**Matching a set band gap among crystals of three elements**

This search goes through 15 crystals of three elements, one at a time, until one shows a band gap of 5.220 eV within 0.300 eV. Method: GLLB-SC in GPAW. Relaxation was done separately, with PBE, ahead of these calculations. The mean atomic mass is already known for every candidate and is listed below.

| candidate | mean atomic mass (u) |
|---|---|
| Ge2SnN4 (I-42d) | 45.71 |
| Sc2Si2O7 (C2/m) | 23.46 |
| Ga2CS (R3m) | 45.88 |
| Al2GaN3 (Pm) | 27.62 |
| SiPbO3 (cubic perovskite) | 56.66 |
| TiSnO4 (Pnc2) | 38.43 |
| PbTiO3 (cubic perovskite) | 60.61 |
| SiSeS (I2_12_12_1) | 46.37 |
| Mg2SiO4 (spinel) | 20.10 |
| HfSnO4 (P2_1/c) | 60.20 |
| HgPbS2 (P3m1) | 117.98 |
| GeSn3O8 (Cmmm) | 46.40 |
| TaNbO5 (P2/m) | 50.55 |
| CsSnBr3 (cubic perovskite) | 98.27 |
| K2SnTe3 (Cmce) | 96.62 |

Guide for the choice: in earlier results for crystals of three elements, mean atomic mass and band gap mostly move in opposite directions, a higher mean atomic mass with a smaller band gap.

First candidate: PbTiO3, with a band gap of 3.093 eV. To raise the result, the next crystal has a lower mean atomic mass: TiSnO4, at 38.43 u. Its calculation gives 5.137 eV. That matches the target of 5.220 eV within the tolerance. Search done after two runs.